The aim is to find the biaxial strain in the (001) plane at which the density of ZnCd2Se3 (I-4m2) reaches 5.50 g/cm³, within 0.01 g/cm³. Calculations with Stillinger-Weber in LAMMPS are used to answer this. Runs can be performed at 0, +1, +2 and +3 %, and at no settings in between.

The first run, at 0 %, gives 5.62 g/cm³.
At this point the result is too high. It is known that stretching a crystal usually lowers its density. This points the search toward +1 %, where the value is 5.56 g/cm³.
According to a straight line through the previous two runs, the target lies at about +2.0 %. At +2 %, the setting closest to this, the calculation gives 5.51 g/cm³.
This meets the target of 5.50 g/cm³ within the tolerance, so the search stops after three runs.